# Al2Cu (antifluorite): adjusting pressure to reach a prescribed Fermi velocity

Calculations with PBEsol, performed in GPAW, are used to determine the pressure at which the Fermi velocity of Al2Cu (antifluorite) equals 11.629 ×10⁵ m/s to within 0.007 ×10⁵ m/s. Calculations are available only at the following settings: 0, 5, 10 and 20 GPa.

Starting at 10 GPa, one obtains 11.563 ×10⁵ m/s. As the result falls short of the target and its dependence on the setting is not yet known, a second point is taken at 20 GPa, which gives 11.629 ×10⁵ m/s. With this result inside the tolerance, the search is complete after two runs.